**The biaxial strain in the (111) plane that gives Al (fcc) a chosen density**

At which biaxial strain in the (111) plane does the density of Al (fcc) reach 2.82 g/cm³? A deviation of 0.01 g/cm³ is allowed. The runs use AM05 in Quantum ESPRESSO. The settings at which a calculation may be performed are restricted to -0.8, 0, +0.8 and +1.6 %.

The search begins at +0.8 %. There the value is 2.76 g/cm³. So far the result was too low. It is known that stretching a crystal usually lowers its density. That pointed to -0.8 % as the next setting. The run gave 2.81 g/cm³. The target is 2.82 g/cm³, and this is within the tolerance. We stop here.